The aim is to find, among 10 crystals that contain oxygen, one with a density of 6.7 g/cm³ to within 0.1 g/cm³. Candidates are calculated one after another using PBE+D3 in Quantum ESPRESSO.

The mean atomic mass is already known for every candidate and is listed below.

| candidate | structure | mean atomic mass (u) |
|---|---|---|
| LiSbO2 | P3m1 | 40.17 |
| Al2O3 | R-3c | 20.39 |
| SnO2 | rutile | 50.24 |
| GeO2 | rutile | 34.88 |
| SnO2 | CdI2 type | 50.24 |
| SiO2 | rutile | 20.03 |
| ZnCO3 | R-3c | 25.08 |
| CdO | rock salt | 64.20 |
| In2CdO4 | spinel | 58.01 |
| SiO2 | P4_12_12 | 20.03 |

Previous results show a trend within crystals that contain oxygen: a higher mean atomic mass mostly goes with a higher density. The search uses this to choose.

1. As a starting point, CdO is calculated, giving a density of 8.0 g/cm³.
2. This is too high, so a crystal with a lower mean atomic mass comes next: SnO2 (rutile), whose mean atomic mass is 50.24 u. It gives 6.7 g/cm³.

With this value inside the tolerance, the search is complete after two runs.